Searching crystals of space group Cm for a chosen bulk modulus

Which of 8 crystals of space group Cm gives a bulk modulus of 9.1 GPa? We accept results within 2.0 GPa. Calculations use PET-OMat-S in UPET, one candidate at a time. The table below shows the mean nearest-neighbour distance for each candidate. These values come from earlier calculations.

| candidate | mean nearest-neighbour distance (Å) |
|---|---|
| Cd5HgTe5S | 2.773 |
| AlIn6Sb2As5 | 2.655 |
| BiSb3Te5Se | 2.995 |
| GaAgHg2SeS3 | 2.435 |
| GaMo4Se4S4 | 2.386 |
| Si3Sn4Pb | 2.669 |
| NiCu2Ru | 2.522 |
| Mg3Be2CdTe6 | 2.612 |

In earlier results for crystals of space group Cm, candidates whose mean nearest-neighbour distance is larger mostly have a bulk modulus that is lower. We rely on this when choosing.

For GaMo4Se4S4, the first candidate, we get 83.6 GPa. Above target. The next choice is Si3Sn4Pb, with a larger mean nearest-neighbour distance of 2.669 Å. Its result is 43.8 GPa. This is too high. So we pick a crystal with a larger mean nearest-neighbour distance: Cd5HgTe5S, at 2.773 Å. It gives 36.3 GPa. Since the value is too high, we look for a larger mean nearest-neighbour distance. BiSb3Te5Se has 2.995 Å. It gives 10.1 GPa. This crystal matches the target within the tolerance. The search is done.